The band gap across crystals of two elements and the search for a target value

The task is to find, among 11 crystals of two elements, a crystal whose band gap is 0.5 eV within 0.1 eV. The calculations use LDA+SOC in GPAW. They are done one candidate at a time. These calculations use structures that were relaxed with r2SCAN.

The candidates and their known mean atomic mass:

```
candidate             mean atomic mass (u)
Ca2Ge (antifluorite)                 50.93
Ta2C (Pnnm)                         124.64
ZrV2 (cubic Laves)                   64.37
GeC (P6_3mc)                         42.32
TaSi2 (P6_222)                       79.04
Li7Sn2 (Cmmm)                        31.78
Hf2Cu (I4/mmm)                      140.18
SiGe2 (C222_1)                       57.78
SiGe (wurtzite)                      50.36
GaAs (zinc blende)                   72.32
Si3Ge (C2)                           39.22
```

The trend holds within crystals of two elements. Earlier results link a higher mean atomic mass to a smaller band gap in most cases. So the mean atomic mass guides the choice. The first candidate is TaSi2. Its band gap comes out as 0.0 eV. Below the target, so we move to a lower mean atomic mass. Ca2Ge (50.93 u) yields 0.5 eV. With 0.5 eV, Ca2Ge reaches the target of 0.5 eV. The search ends after two runs.